A density of 12.118 g/cm³, within 0.200 g/cm³, is sought among 14 crystals that contain nitrogen. The density of each candidate is obtained separately from a PET-OMat-S calculation in UPET 0.3.1. The mean atomic mass of every candidate is already known and is listed below.

| candidate | structure | mean atomic mass (u) |
|---|---|---|
| Sc4AlBN6 | P3m1 | 25.1 |
| YN | rock salt | 51.5 |
| ZrHfSi4N6 | P3m1 | 38.8 |
| TiMoN2 | P-6m2 | 43.0 |
| Ta3BiN4O4 | Cm | 72.7 |
| TiCoN2 | P3m1 | 33.7 |
| HfWMoN3 | Imm2 | 83.4 |
| ZrWN2 | P-6m2 | 75.8 |
| TaNb3N4 | C2 | 64.5 |
| Zr2Ti2CN3 | R3m | 41.5 |
| Y9Sc2InN12 | C2/m | 48.9 |
| TiV2WN4 | Pmm2 | 48.7 |
| ScGa3N4 | P-6m2 | 38.8 |
| NbN | P6_3/mmc | 53.5 |

Among crystals that contain nitrogen, a higher mean atomic mass has generally gone together with a higher density in earlier results, which helps to decide which candidate to try.

The calculation for Sc4AlBN6, the first candidate, yields a density of 3.308 g/cm³. As the result is too low, the search moves to a higher mean atomic mass and takes ZrWN2 (75.8 u), which comes out at 9.790 g/cm³. The value is too low, which points to a higher mean atomic mass. The next choice, HfWMoN3 at 83.4 u, yields 12.202 g/cm³. The result lies within the allowed deviation from the target, and this crystal ends the search.